This workflow searches 9 crystals of space group P2/m for one whose minimum direct gap equals 0.9 eV to within 0.1 eV, calculating candidates one after another with LDA in CP2K. Earlier calculations already provide the volume per atom for every candidate, and these values are collected in the following table.

```
candidate	volume per atom (Å³)
AlInCu2O4	11.5
AlGaCu2O4	10.2
Al4Se3S3	19.5
BiSbTeSe2	28.3
Sc2AlIn3N6	11.2
Sc2AlInN4	10.6
ScAgI4	32.8
Si5Ge	19.9
InCuBr4	25.1
```

In earlier results for crystals of space group P2/m, crystals whose volume per atom is larger mostly have a minimum direct gap that is smaller, which serves as a guide for the selection. The search starts with AlGaCu2O4, and the calculation gives 1.5 eV. Since the result lies above the target, a crystal with a larger volume per atom is taken next: Si5Ge, at 19.9 Å³, which gives 0.6 eV. With the last result too low, AlInCu2O4 is chosen next for its smaller volume per atom of 11.5 Å³. Its calculation gives 1.2 eV. With the last result too high, Al4Se3S3 is chosen next for its larger volume per atom of 19.5 Å³. Its calculation gives 0.7 eV. After four runs, the workflow stops without a crystal that meets the target of 0.9 eV. The results and the search rule both point to a volume per atom between 11.5 Å³ and 19.5 Å³, but no candidate left untried lies there. Of the crystals computed, Al4Se3S3 came nearest, with 0.7 eV.